Which pressure gives HfTiIr2Si4 (Pm) a density of 10.546 g/cm³, to within 0.020 g/cm³? r2SCAN runs in the unnamed code settle this. The accessible settings are limited to 0, 1.5, 3, 4.5 and 6 GPa.

A first run at 0 GPa yields 10.203 g/cm³. 1.5 GPa is chosen next, because the value is too low and pressure raises the density. It gives 10.291 g/cm³.

A straight line through the last two runs reaches the target at about 5.8 GPa. The nearest available setting is 6 GPa, which gives 10.539 g/cm³. The result is close enough to 10.546 g/cm³, and the search is complete after three runs.